For TiAl3 (Cu3Au type), the aim is a lattice parameter a of 3.9665 Å within 0.0009 Å. The share of Ti replaced by Nb is varied, and each setting is calculated with r2SCAN in GPAW 26.7.0. We were able to run the calculations at 0, 25, 50, 75 and 100 %, and at no other settings.

A first calculation at 25 % gives a value of 3.9618 Å. Because the value lies below the target and the direction is not yet known, we add a run at 50 %. It yields 3.9668 Å. The search is therefore complete after two runs. For reference, interpolation between the runs gives about 48.5 % as the setting for exactly 3.9665 Å.